We seek, among 14 crystals that contain cadmium, a crystal with a band gap of 1.55 eV. A deviation of 0.10 eV is accepted. Each candidate is calculated separately with PBE0, using VASP 6.6.1. The structures used here come from an earlier relaxation with PBE. For every candidate, the mean atomic mass is already known. The table lists it.

| candidate | structure | mean atomic mass (u) |
|---|---|---|
| Cs2CdSnI6 | P4/m | 126 |
| ZnCd2Te3 | I-4m2 | 112 |
| Zn3CdO4 | P-43m | 47 |
| TiCdSi2O7 | C2 | 30 |
| Cd2TeSe | P3m1 | 108 |
| Cd2SeS | P3m1 | 84 |
| BaCd2SeC | P3m1 | 91 |
| ZnCdTe2 | P3m1 | 108 |
| BeCd2Se2S | I-4m2 | 71 |
| BeCdTeSe | Pmm2 | 82 |
| CdPbTeSe | Pmm2 | 132 |
| CdSnPb4Te6 | P-3m1 | 152 |
| Cd5Te3Se2 | I-4m2 | 110 |
| MgTi2CdO6 | R3 | 33 |

We draw on earlier results for crystals that contain cadmium. In these, a higher mean atomic mass usually comes with a smaller band gap. The search is guided accordingly. First, Cd5Te3Se2 is calculated. Its band gap is 1.76 eV. Too high. We move to a higher mean atomic mass and select ZnCd2Te3, with 112 u. There the value is 2.14 eV. Against expectation, ZnCd2Te3 moved away from the target. The mean atomic mass is a useful guide, but not a complete one. We proceed. Since the value is too high, a candidate with a higher mean atomic mass follows, namely CdPbTeSe with 132 u. The calculation gives 1.69 eV. The result lies above the target. We therefore turn to a crystal with a higher mean atomic mass: CdSnPb4Te6, at 152 u. Its value is 1.53 eV. This is the crystal we were looking for.